The question is which strain along [001] under uniaxial stress brings the uniaxial stress of Ag3Sb (Pmm2) to 0.301 GPa, within 0.060 GPa. Calculations with optB88-vdW in CP2K 2026.2 answer it. The available settings are limited to -2, -1, +1 and +2 %.

Starting at -1 %, the calculation gives -0.333 GPa.

Current result: too low. Because more stretching needs more tensile stress, the search moves to +1 %. Result: 0.322 GPa. The target is 0.301 GPa, and this result is within tolerance. The search ends after two runs.